The band gap of Ge2Sn2Se3S (Pm) should come to 0.840 eV (tolerance 0.008 eV). The strain along [100] under uniaxial stress is varied, and each setting is calculated with mBJ in VASP. All calculations start from structures relaxed with rev-vdW-DF2. Calculations are limited to -2.4, -1.2, 0 and +1.2 %.

First run at −2.4 %: 0.790 eV. First run used the outermost setting, and the value was too low. That leaves settings on one side only. Next: 0 %, which gives 0.888 eV. A straight line through the last two runs reaches the target at about −1.2 %. The nearest available setting is −1.2 %, which gives 0.838 eV. Close enough to 0.840 eV. Stopped after three runs.

Each run from the steps above appears here in sequence.

| strain (%) | band gap (eV) |
|---|---|
| −2.4 | 0.790 |
| 0 | 0.888 |
| −1.2 | 0.838 |